Matching a wanted band gap across crystals that contain germanium

Which of 11 crystals that contain germanium has a band gap of 7.403 eV, within 0.100 eV? The band gap is calculated with G0W0@PBE in ABINIT 10.8.3, one candidate at a time. The crystal structures had been relaxed with PBEsol before these calculations. The table below lists the mean atomic mass of every candidate, known beforehand.

```
candidate         structure  mean atomic mass (u)
RbGeI3     cubic perovskite                107.76
CsGeI2Br                 Cm                107.85
HfGeO4                 Cmmm                 52.52
MgGeN2                 P3m1                 31.24
CsGeI3     cubic perovskite                117.25
GeC             zinc blende                 42.32
BaAlGeH                P3m1                 59.49
ZrGeO4                P-4m2                 37.98
SiGeO4                F-43m                 27.45
GeO2               P4_2/mnm                 34.88
CaMgGe         half-Heusler                 45.67
```

The choice of candidate rests on a trend from earlier results for crystals that contain germanium. Those with a higher mean atomic mass mostly show a smaller band gap. Starting with GeC, the band gap comes out as 2.293 eV. This is too low, so the next candidate has a lower mean atomic mass: MgGeN2, at 31.24 u. It gives 1.004 eV. Against the rule of thumb, MgGeN2 moved the value away from the target. The mean atomic mass alone does not decide the outcome. Since the result lies below the target, the next candidate should have a lower mean atomic mass. The crystal SiGeO4, with 27.45 u, gives 7.369 eV. The match is within the tolerance, so the search over crystals is complete.